### Search over pressure for the lattice parameter c of Mg2SiO4 (I4/mmm)

This search looks for the pressure that gives Mg2SiO4 (I4/mmm) a lattice parameter c of 10.603 Å, with a tolerance of 0.006 Å. All runs use PBE in Quantum ESPRESSO. The available settings are limited to 0, 2.5, 5 and 10 GPa.

The search starts at 0 GPa, which gives 10.727 Å.

It is known that pressure usually shortens the lattice parameters. The value so far being too high, 5 GPa was chosen next and gave 10.664 Å.

A linear estimate from the last two results puts the target near 9.8 GPa. The closest setting is 10 GPa, which gives 10.601 Å.

This meets the target of 10.603 Å within the tolerance, and the search stops after three runs.

All runs are listed below in the order in which they were carried out.

| pressure (GPa) | c (Å) |
|---|---|
| 0 | 10.727 |
| 5 | 10.664 |
| 10 | 10.601 |